We search 8 crystals that contain copper for a mean nearest-neighbour distance of 2.64 Å, within 0.03 Å, calculating one candidate at a time with PET-OMat-S in UPET.

The following list gives the known mean atomic mass for all candidates.

| candidate | mean atomic mass (u) |
|---|---|
| CdCu3SiSnO8 (R3m) | 41.3 |
| SrHfCuO4 (I4mm) | 56.2 |
| In4Cu7Au (P-3m1) | 91.8 |
| InNi3CuAg (P-6m2) | 77.1 |
| Al2Cu (P2/m) | 39.2 |
| Co2Cu2Ag (R3m) | 70.6 |
| TaCu (WC type) | 122.2 |
| CdCu3O4 (P3m1) | 45.9 |

To decide which candidate to try, we rely on earlier results for crystals that contain copper, in which those with a higher mean atomic mass mostly also have a larger mean nearest-neighbour distance. CdCu3O4 is calculated first, and its mean nearest-neighbour distance is 1.99 Å. That is too low, so the next candidate should have a higher mean atomic mass: In4Cu7Au, with 91.8 u, which gives 2.64 Å. This is the crystal we were looking for, so the search ends here after two runs.